### The band gap of crystals of three elements and the selection of a candidate

Calculations with PW91 in ABINIT were made one candidate at a time to find which of 11 crystals of three elements had a band gap of 1.6 eV, with a tolerance of 0.1 eV. The calculations started from structures that had already been relaxed with PBE.

The mean atomic mass of each candidate was already known and is listed in the following table.

```
candidate            mean atomic mass (u)
GaInAs2 (P-4m2)                      83.6
TiWSi4 (Amm2)                        57.3
Ta2Al3C4 (P6_3/mmc)                  54.5
B4SbP3 (P-43m)                       32.2
SiGeC14 (Imm2)                       16.8
VGaC2 (R3m)                          36.2
Si7PbC8 (P3m1)                       31.2
Y2Si2O7 (C2/m)                       31.5
InAuSb2 (P3m1)                      138.8
Ta2CoMo (Heusler)                   129.2
HfTiO4 (Cmmm)                        48.4
```

Among crystals of three elements, a higher mean atomic mass had mostly gone with a smaller band gap in earlier results. The choice of candidates followed this trend.

The search began with Ta2Al3C4, which gave 0.0 eV. Too low a value led to SiGeC14, whose mean atomic mass of 16.8 u was lower. The calculation gave 1.6 eV. This result met the target of 1.6 eV within the tolerance, so the crystal sought had been identified after two runs.